At which pressure does the mean nearest-neighbour distance of InP (zinc blende) reach 2.5512 Å, within 0.0040 Å? Calculations with GFN1-xTB in tblite are used to find out. The available settings are limited to 0, 2, 4 and 6 GPa.

The first run, at 0 GPa, gives 2.5872 Å. So far the result is too high, and pressure usually brings the atoms closer together. That points to 4 GPa, and the run there gives 2.5430 Å.

The results at 0 GPa and 4 GPa bracket the target. A run at 2 GPa, between them, gives 2.5636 Å. The target of 2.5512 Å lies between what 2 GPa and 4 GPa give, and those two are neighbours, so no setting remains to try. Neither result is within tolerance. The best available is 4 GPa with 2.5430 Å, and linear interpolation suggests about 3.2 GPa.